Goal: find a crystal among 15 crystals that contain molybdenum with a formation energy of −1.212 eV/atom ± 0.100 eV/atom. Each candidate gets its own r2SCAN run in the unnamed plane-wave code.

The table lists the mean nearest-neighbour distance of each candidate, known from previous calculations.

| candidate | structure | mean nearest-neighbour distance (Å) |
|---|---|---|
| TaReMoP3 | P-6 | 2.46 |
| TaMo2 | I4/mmm | 2.75 |
| NbWMo | I4mm | 2.75 |
| AlMoO4 | Cmmm | 1.89 |
| PtIrWMo | Pmm2 | 2.73 |
| MoGe2 | I4/mmm | 2.66 |
| WMoC2 | P-3m1 | 2.20 |
| ZrMoSi | Fmmm | 2.62 |
| Mo2C | P-31m | 2.10 |
| TiMoCN | R3m | 2.12 |
| ZrHfMo2O8 | C222 | 2.03 |
| TiMoC2 | P4/mmm | 2.16 |
| Ti2Co2MoSi3 | Cmcm | 2.33 |
| V3MoN4 | P-6m2 | 2.08 |
| ReMoO6 | P2/m | 1.87 |

Guide for the choice: in earlier results for crystals that contain molybdenum, those with a larger mean nearest-neighbour distance mostly also have a higher formation energy. First candidate: TaMo2. Its formation energy comes out at −0.179 eV/atom. That's too high, so next is a crystal with a smaller mean nearest-neighbour distance: TaReMoP3, at 2.46 Å. It gives −0.658 eV/atom. The last two results, joined by a straight line, point to a mean nearest-neighbour distance of about 2.12 Å. Among the candidates left, TiMoCN is nearest, with 2.12 Å, and gives −0.864 eV/atom. The result is above the target, so the next candidate should have a smaller mean nearest-neighbour distance. V3MoN4 has 2.08 Å and comes out at −1.147 eV/atom. This result fits, so this crystal is the answer and the search ends.